Goal: a density of 10.158 g/cm³ for Ta3Si2Ge4 (C222), within 0.060 g/cm³, by adjusting the share of Ta replaced by Hf. Calculations: PET-OMat-S, UPET. I have 0, 33.3, 66.7 and 100 % to choose from when setting up runs, and nothing in between.

First run: 0 %, result 10.342 g/cm³. Since the starting setting was already an extreme one and the result was too high, I could only move in one direction. The next run, with 33.3 %, gives 10.033 g/cm³. Result of the search: no setting fits. 10.158 g/cm³ falls between the results for the neighbouring settings 0 % and 33.3 %, outside the tolerance of both. Closest is 33.3 % (10.033 g/cm³). A straight line through the two results crosses the target at about 20 %.